I ask which of 16 crystals of space group Pm-3n has a volume per atom of 11.19 Å³, within 0.20 Å³, and calculate the volume per atom for one candidate at a time with PBEsol in GPAW.

The table below gives the known mean atomic mass of all candidates.

| candidate | mean atomic mass (u) |
|---|---|
| Ti3Ge | 54.06 |
| Ga3Au | 101.53 |
| VGa3 | 65.03 |
| Nb3Ga | 87.11 |
| AlMo3 | 78.71 |
| PtMo3 | 120.73 |
| Ta3Ga | 153.14 |
| V3Co | 52.94 |
| V3Sn | 67.88 |
| Mn3Ga | 58.63 |
| Zr3Au | 117.66 |
| Ta3Au | 184.95 |
| V3Ir | 86.26 |
| MgNb3 | 75.76 |
| NbMo3 | 95.19 |
| Nb3Hg | 119.83 |

For crystals of space group Pm-3n, earlier results show that a larger volume per atom mostly comes with a higher mean atomic mass. This guides my choice among the candidates.

Beginning with Ta3Ga, I get 16.99 Å³.

Since the result lies above the target, I choose a candidate with a lower mean atomic mass. It is Mn3Ga (58.63 u), and the result is 11.24 Å³.

So this is the crystal the search was meant to find.